We search for the share of Cu replaced by Ag that brings the mean nearest-neighbour distance of Cu3Rh (Cmmm) to 2.71 Å, with a tolerance of 0.01 Å. Each run uses PBEsol in VASP 6.6.1. The calculations can be set up for the following settings and no others: 0, 33.3, 66.7 and 100 %.

Starting at 0 % gives 2.56 Å. The first result, taken at an end of the range, was too low. This leaves only one direction open. Running with 66.7 % gives 2.71 Å. The deviation from the target of 2.71 Å is within the tolerance, so no further runs are needed.